The question here is which of 10 crystals of space group P4/mmm has a heat capacity at 300 K of 24.43 J/(K·mol of atoms), to within 0.20 J/(K·mol of atoms). I calculated the heat capacity at 300 K of the candidates one after another with PET-OMAD-S, using UPET. The candidates and their known mean atomic masses are shown in the table below.

| candidate | mean atomic mass (u) |
|---|---|
| HfTaCN | 96 |
| TaCo2Rh | 100 |
| Zr2CN | 52 |
| Ti2CN | 30 |
| NbIr | 143 |
| SrCaS2 | 48 |
| Y2CdHg | 123 |
| Hf2CN | 96 |
| PtIr | 194 |
| TiAl | 37 |

Among crystals of space group P4/mmm, a higher mean atomic mass has in earlier calculations mostly gone together with a higher heat capacity at 300 K, and I relied on this to choose the next candidate.

The first candidate was SrCaS2, for which I obtained a heat capacity at 300 K of 23.88 J/(K·mol of atoms).

The value falls short of the target. I therefore chose a candidate with a higher mean atomic mass, namely Zr2CN (52 u), and obtained 19.28 J/(K·mol of atoms).

The calculation for Zr2CN departs from the rule of thumb, moving away from the target. Other factors besides the mean atomic mass evidently play a role. I proceeded with the search. Since the result is below the target, the next candidate was NbIr, with a higher mean atomic mass of 143 u. This gave 24.41 J/(K·mol of atoms).

The crystal thus meets the criterion, and the search was complete after three runs.